The shear strain between [001] and [110] at which the mean nearest-neighbour distance of CdTe (zinc blende) reaches 2.829 Å, within 0.001 Å, is sought. It is determined by calculations with r2SCAN in VASP 6.6.1. The available settings are restricted to 0, +1.5, +3 and +4.5 %.

At 0 %, a value of 2.840 Å is obtained. At the outermost setting used in the first run, the value came out too high, which leaves only the settings on one side. Of these, +3 % is taken next and gives 2.832 Å. On a straight line through the last two results the target lies near +4.1 %. This is approximated by +4.5 %, which gives 2.829 Å. Agreement with the target within the tolerance is reached, and the search is closed, three runs having been made.